A crystal with a chosen volume per atom among crystals of space group R3m

I ask which of 11 crystals of space group R3m has a volume per atom of 26.9 Å³, within 0.7 Å³, and calculate the volume per atom for one candidate at a time with LDA in VASP.

The table below gives the known mean atomic mass of all candidates.

<table>
<tr><th>candidate</th><th>mean atomic mass (u)</th></tr>
<tr><td>TiMoCN</td><td>42.5</td></tr>
<tr><td>SiC</td><td>20.0</td></tr>
<tr><td>ZnGeN2</td><td>41.5</td></tr>
<tr><td>MgIrAs2</td><td>91.6</td></tr>
<tr><td>GaB3As4</td><td>50.2</td></tr>
<tr><td>SiGe3Sn</td><td>72.9</td></tr>
<tr><td>Al2BiSb</td><td>96.2</td></tr>
<tr><td>ZnCdTeSe</td><td>96.1</td></tr>
<tr><td>MgSiN2</td><td>20.1</td></tr>
<tr><td>CuPdSeO</td><td>66.2</td></tr>
<tr><td>Si3Sn</td><td>50.7</td></tr>
</table>

I choose candidates with the help of earlier results for crystals of space group R3m: in these, the mean atomic mass and the volume per atom mostly rise together, so a higher mean atomic mass points to a larger volume per atom.

1. I start with SiGe3Sn and obtain 23.8 Å³.
2. To bring the value up I take MgIrAs2, whose mean atomic mass of 91.6 u is higher. It yields 22.7 Å³.
3. The result for MgIrAs2 moved away from the target, against the rule of thumb, so mean atomic mass is not all that counts. I continue the search. Since the result lies below the target, I choose a candidate with a higher mean atomic mass. It is Al2BiSb (96.2 u), and the result is 30.0 Å³.
4. From the last two results, a straight line points to a mean atomic mass of about 94.2 u. I take ZnCdTeSe, whose mean atomic mass of 96.1 u is the closest remaining, and get 27.3 Å³.

So this is the crystal the search was meant to find.